Calculations at the PBEsol level in the unnamed plane-wave code are used here to find at which pressure the volume per atom of ZnAg2SnS4 (I-4) equals 22.27 Å³, within 0.10 Å³. Runs are possible only at the following settings: 0, 2, 4 and 8 GPa.

The search begins at 2 GPa, which gives 21.65 Å³. So far the result is too low. It is known that pressure lowers the volume per atom. Following this, the search moves to 0 GPa and obtains 22.27 Å³. This lies within the tolerance, so the search ends here.